We go through 10 crystals of space group P3m1 one at a time, computing the density with WC in SIESTA 5.4.2, until one lands within 0.06 g/cm³ of 2.43 g/cm³.

Known beforehand for all candidates, the mean atomic mass is:

```
candidate	mean atomic mass (u)
In2AsP	83.9
GaAl3N4	25.8
Sn2SeS	87.1
MgCdTe2	98.0
Ga2AsP	61.3
Si7C	26.1
Cu7Ag2Sn2Sb	85.0
GaInSb2	107.0
AlGa5N6	38.3
MgZn5Te3Se3	80.9
```

Within crystals of space group P3m1, earlier results show that a higher mean atomic mass mostly means a higher density. The search relies on this rule for these crystals only.

Starting candidate In2AsP. Result: 5.14 g/cm³. Since the value is too high, we try Si7C, which has a lower mean atomic mass (26.1 u). Result: 2.44 g/cm³. This crystal fits 2.43 g/cm³, so the search closes after two runs.